### Search over pressure for a chosen mean nearest-neighbour distance of NbWSi3Ge (Cm)

This search determined the pressure at which the mean nearest-neighbour distance of NbWSi3Ge (Cm) equalled 2.6436 Å within 0.0010 Å, using MACE-MPA-0 in MACE. The available settings were limited to 0, 2, 4 and 8 GPa, and no runs were made at other values.

The run at 4 GPa came first and gave 2.6322 Å. The result up to this point was too low. Because pressure usually brings the atoms closer together, the setting was changed to 2 GPa. This gave 2.6390 Å. A linear estimate from the last two runs gave about 0.6 GPa, and the calculation was therefore made at 0 GPa, the nearest setting, yielding 2.6463 Å. 0 GPa and 2 GPa were neighbouring settings, and the target of 2.6436 Å lay between their results, but neither result was within the tolerance. The closer one came from 0 GPa, with 2.6463 Å. A straight line between the two results reached 2.6436 Å at about 0.7 GPa.